This record addresses the following question: at which biaxial strain in the (0001) plane does the in-plane stress of Al5InSbN5 (P3m1) reach -6.2 GPa, within 0.6 GPa? The answer is determined by calculations with PBEsol in the unnamed code. Results exist for the settings -2, -1, +1 and +2 % only. Intermediate settings were not computed.

At -1 %, the initial calculation yields -3.1 GPa.

As more stretching needs more tensile stress, and the value obtained so far was too high, the search continued with -2 %. The result was -6.6 GPa.

As the result falls within the tolerance, the search is complete.